A search of crystals of three elements for a given band gap

Task: find which of 11 crystals of three elements has a band gap of 4.796 eV, within 0.200 eV. Band gap is calculated one candidate at a time with r2SCAN0 in VASP 6.6.1. Crystal structures were relaxed beforehand with PBEsol.

Each candidate's mean atomic mass is known in advance:

| candidate | structure | mean atomic mass (u) |
|---|---|---|
| ScAlO3 | C2/m | 24.0 |
| LiScO2 | Pnma | 21.0 |
| ScAgO2 | I4_1/amd | 46.2 |
| GaIn3O6 | R3 | 51.0 |
| Y5InN6 | C2/m | 53.6 |
| Ge2SiN4 | Imma | 32.8 |
| YNbO4 | Pmn2_1 | 41.0 |
| Sc3InN4 | Cmmm | 38.2 |
| CsCaF3 | cubic perovskite | 46.0 |
| Zn3CdS4 | P-43m | 54.6 |
| MgSeO4 | Cmcm | 27.9 |

Earlier results for crystals of three elements show that those with a higher mean atomic mass mostly have a smaller band gap. This guides the choice of the next candidate.

The first candidate is ScAgO2, with a band gap of 2.585 eV. To raise the value, Ge2SiN4 (mean atomic mass 32.8 u, so lower) is tried: 4.667 eV. The target is met within the tolerance, and this crystal ends the search.